## Which of the crystals of four elements has the wanted elastic constant C11

Which of 12 crystals of four elements has an elastic constant C11 of 161.4 GPa, within 10.0 GPa? The elastic constant C11 is calculated for one candidate at a time, with SevenNet-l3i5 in SevenNet 0.13.0. Earlier calculations give the volume per atom for every candidate. These values are listed here.

| candidate | structure | volume per atom (Å³) |
|---|---|---|
| Cs2CdCl2F2 | I4/mmm | 30.9 |
| CsLiCrO4 | F-43m | 20.4 |
| Mg2ZrHfSi2 | P-3m1 | 18.2 |
| NaScPd6O8 | Pm-3 | 12.1 |
| Nb2Co7WMo3 | R3m | 13.1 |
| Sc2CuSiN4 | P-6m2 | 11.4 |
| CoNiCu3Pt | P4mm | 12.3 |
| KLaHf2Se6 | P4/mmm | 28.2 |
| Ta3V3C2N | P3 | 12.4 |
| Na3Ga2In3N6 | P-6 | 15.0 |
| MgZn2CdTe4 | P3m1 | 32.6 |
| TiVPb2O6 | P4/mmm | 12.4 |

Among crystals of four elements, a larger volume per atom mostly goes with a lower elastic constant C11. This is known from earlier results. The search uses it to pick candidates.

Candidate 1 is CsLiCrO4. The calculated elastic constant C11 is 31.6 GPa. That is too low. Next comes a crystal with a smaller volume per atom: Sc2CuSiN4, at 11.4 Å³. It gives 156.7 GPa. With 156.7 GPa, Sc2CuSiN4 meets the target. Two runs were needed.